# Tuning the mean nearest-neighbour distance of AlPO4 (P6_3mc) by biaxial strain in the (0001) plane

For AlPO4 (P6_3mc), the biaxial strain in the (0001) plane is sought that gives a mean nearest-neighbour distance of 1.559 Å to within 0.001 Å. Each setting is evaluated with PBE+D4 in CP2K. Calculations are available only at -2.4, -1.2, 0, +1.2 and +2.4 %, so the question can be answered only for these settings.

The search begins at 0 %, where the result is 1.565 Å. It is known that stretching a crystal usually moves its atoms apart. With the current value too high, the search therefore continues at -2.4 %, where the result is 1.554 Å. From a straight line through the latest two points, the target is expected at about -1.3 %. The next run therefore uses -1.2 %, the closest available setting, and yields 1.559 Å. Since the target of 1.559 Å is met within the tolerance, the search stops here.